## Selecting a crystal with a target maximum atomic spin moment from films that contain nickel

We searched 8 films that contain nickel for a crystal whose maximum atomic spin moment equals 2.88 μB to within 0.09 μB, calculating one candidate at a time with rev-vdW-DF2 in VASP. Before the properties were calculated, each structure had been relaxed at the PBEsol level.

Earlier calculations had given the density of states near the Fermi level of every candidate. These values are collected in the following table.

| candidate | crystal structure | film | DOS within 0.2 eV of the Fermi level (states/eV per atom) |
|---|---|---|---|
| CeNi2B2C(100) | I4/mmm | 5.4 Å | 1.3 |
| FeCoNi(11-20) | P3m1 | 6.2 Å | 1.2 |
| MnFeNiPt(110) | P4mm | 11.4 Å | 0.8 |
| NiRh2(110) | – | 8 Å, Ni at the surface | 1.7 |
| Co3Ni2Pt(001) | – | 10 Å, Co at the surface | 1.3 |
| NiPt(110) | P4/mmm | 17.1 Å | 1.6 |
| CoNi(001) | Fd-3m | 5.2 Å | 1.5 |
| Fe3CoNiPd(010) | Amm2 | 7.3 Å | 1.0 |

Earlier results for films that contain nickel showed that those with a higher density of states near the Fermi level mostly had a smaller maximum atomic spin moment. This guided the choice of candidates.

A first calculation for Co3Ni2Pt(001) yielded a maximum atomic spin moment of 1.90 μB.

The result was too low, so a crystal with a lower density of states near the Fermi level was chosen next: Fe3CoNiPd(010), with a density of states near the Fermi level of 1.0 states/eV per atom. It gave 2.92 μB.

This value agreed with the target of 2.88 μB within the tolerance, and the crystal was taken as the one sought.